### Identifying a crystal with a given substitution energy among indium-doped crystals

Using PBEsol in VASP, we calculate the substitution energy of 8 indium-doped crystals one by one until a value of 1.964 eV, within 0.070 eV, is found.

Values of the change in volume per atom are already available for all candidates from earlier calculations and are summarized in the following table.

\begin{tabular}{lrrr}
\hline
candidate & crystal structure & defect & change in volume (\%) \\
\hline
ZnCdSnO4 & Imma & In-doped, cell of 28 atoms & -0.018 \\
ZnS & P6\_3mc & In-doped, cell of 32 atoms & 2.900 \\
SnGeSiC & R3m & In-doped, cell of 28 atoms & 1.934 \\
GaCuSe2 & I-42d & In-doped, cell of 32 atoms & 1.447 \\
Mg2Cd3Ag3 & P-6m2 & In-doped, cell of 24 atoms & 0.725 \\
Ga3AgAs2Se2 & P-4m2 & In-doped, cell of 32 atoms & 1.407 \\
NiSi3P4 & I-42m & In-doped, cell of 32 atoms & 2.220 \\
TiO2 & P4\_2/mnm & In-doped, cell of 24 atoms & 3.597 \\
\hline
\end{tabular}

Among indium-doped crystals, a larger change in volume per atom has mostly gone together with a higher substitution energy in earlier results, and the choice of candidates is guided by this.

Starting with In-doped Ga3AgAs2Se2, we obtain a substitution energy of 0.241 eV.

Since the result is too low, the next candidate should have a larger change in volume per atom. We choose In-doped NiSi3P4, with 2.220 %, and obtain 0.751 eV.

Because this is too low, the search moves to In-doped ZnS, a crystal with a larger change in volume per atom of 2.900 %. Its result is 1.968 eV.

With this result, the crystal sought has been found, after three runs in total.